### W4SeS7 (R3m): setting the volume per atom by changing the biaxial strain in the (0001) plane

For W4SeS7 (R3m), the biaxial strain in the (0001) plane is changed until the volume per atom is 17.630 Å³, within 0.020 Å³. All runs are done with LDA in VASP 6.6.1. Only the values -1, -0.5, 0, +0.5 and +1 % can be sampled in the calculations.

We start at 0 %. The result is 17.504 Å³. The value is too low at this point. We moved to +0.5 %, since stretching a crystal usually gives it more volume. The new value is 17.620 Å³. This result lies close enough to the target of 17.630 Å³. The search stops after two runs.